Searching crystals that contain tin for a chosen band gap

Among 11 crystals that contain tin, one with a band gap of 1.155 eV within 0.100 eV is the goal. We compute the band gap candidate by candidate with PBE in CP2K. All calculations start from structures that r2SCAN had already relaxed. We already know the mean atomic mass of every candidate and list it below.

```
candidate,mean atomic mass (u)
Cu2AgSn (Pm),88
Sr2TiSnO6 (P4/mmm),44
Ge9Sn (Imm2),77
Sn2Bi2O7 (Fd-3m),70
SnSiO4 (Fmmm),35
HfGeSn2O8 (Pmmm),51
NaSn2BiO6 (P4mm),57
Y2SiSnO7 (Cm),40
Pt3Sn (Cu3Au type),176
ZrSnPb2O6 (P4/mmm),72
AlCu3Ag3Sn (Pm),82
```

Earlier results indicate that, within crystals that contain tin, the band gap is mostly smaller where the mean atomic mass is higher. This trend guides the selection.

1. We begin with Cu2AgSn and obtain 0.000 eV.
2. The result falls short of the target. We turn to a crystal with a lower mean atomic mass, NaSn2BiO6 with 57 u, and obtain 1.087 eV.

This meets the target of 1.155 eV, so this crystal is the one sought.